Adjusting the biaxial strain in the (0001) plane until LaAuGe (P6_3mc) has the wanted mean nearest-neighbour distance

You want to know what biaxial strain in the (0001) plane brings the mean nearest-neighbour distance of LaAuGe (P6_3mc) to 2.794 Å, give or take 0.002 Å. I find out with r2SCAN in the unnamed code. I can run the calculations at -1.5, -0.75, 0, +0.75 and +1.5 % and at no other settings.

At 0 %, the first run comes out at 2.804 Å. The value so far is too high. Since stretching a crystal usually moves its atoms apart, I move to -0.75 %, which gives 2.793 Å.

That result is close enough to 2.794 Å, and the search ends after two runs. Interpolating between the results, I estimate exactly 2.794 Å at about -0.682 %.